### Search over pressure for a target lattice parameter c of Li2Mn3GaO8 (R-3m)

The lattice parameter c of Li2Mn3GaO8 (R-3m) was to be brought to 14.134 Å, within 0.020 Å, by choice of the pressure. The runs used PBEsol in VASP 6.6.1. No runs were possible between or beyond the listed settings, which were 0, 4, 8, 12 and 16 GPa.

At 12 GPa, the first run gave 14.039 Å.

The result up to this point was too low, and pressure usually shortens the lattice parameters. The search therefore went on with 4 GPa, which gave 14.245 Å.

From the last two runs, a linear estimate pointed to about 8.3 GPa. At 8 GPa, the nearest setting available, the result was 14.136 Å.

The result fell within the tolerance, and no further runs were needed.